I looked for the share of O replaced by Se that gives YTaO4 (P2/c) a gap between filled and empty levels of 5.42 eV, allowing 0.03 eV either way. The calculations use DD-r2SCANH in VASP 6.6.1. The geometries come from an earlier relaxation with HSE06. The available runs cover 0, 3.12, 6.25 and 12.5 % and nothing in between.

At 3.12 % the result is 5.50 eV. That is too high, and one run does not tell me which way to go, so I try 12.5 % next. It gives 5.08 eV. By a linear estimate from the last two runs, the target lies near 4.9 %. I run the closest available setting, 6.25 %, and get 5.37 eV. No available setting hits the target of 5.42 eV within the tolerance. It lies between the results of 3.12 % and 6.25 %, which are next to each other. Of these two, 6.25 % comes closest, giving 5.37 eV. By a straight line between them, the target would be reached at about 5.0 %.

Each run discussed in this entry appears in the following table, in the order it was made.

| share replaced (%) | gap between filled and empty levels (eV) |
|---|---|
| 3.12 | 5.50 |
| 12.5 | 5.08 |
| 6.25 | 5.37 |